### Search over biaxial strain in the (001) plane for a target density of MgZnSiO4 (Imma)

For MgZnSiO4 (Imma), I searched for the biaxial strain in the (001) plane that brings the density to 4.283 g/cm³ ± 0.007 g/cm³. All runs used MACE-MPA-0 in MACE 0.3.16. Calculations can be carried out at -1.6, -0.8, 0, +0.8 and +1.6 % and at no other setting.

At 0 %, the first result was 4.239 g/cm³. So far the result is too low. It is known that stretching a crystal usually lowers its density. On that basis I continued with -1.6 %, which gave 4.304 g/cm³. From a straight line through the last two runs I expected the target near -1.08 %. The run at -0.8 %, the nearest setting, gave 4.271 g/cm³. This search stops without a setting that meets the tolerance. The target of 4.283 g/cm³ falls between the results of the adjacent settings -1.6 % and -0.8 %, and neither is close enough. The best available is -0.8 %, which gave 4.271 g/cm³. A linear estimate between them places the target at about -1.09 %.